We want to know at which strain along [001] under uniaxial stress the mean nearest-neighbour distance of Ba2GeO4 (I4/mmm) comes to 2.1589 Å, give or take 0.0005 Å. The calculations were done with r2SCAN in the unnamed plane-wave code. Keep in mind that we can run it at -1, 0, +1 and +2 %, and at no other setting.

The first setting tried was 0 %, and it gave 2.1530 Å. The value so far is too low. Since stretching a crystal usually moves its atoms apart, the next setting belongs on the side that corrects this, so I tried +2 %, which gives 2.1592 Å. That meets the target within the tolerance, so there was no need to go further. In all, the search used two runs. Interpolating between the runs, exactly 2.1589 Å would be reached at about +1.90 %.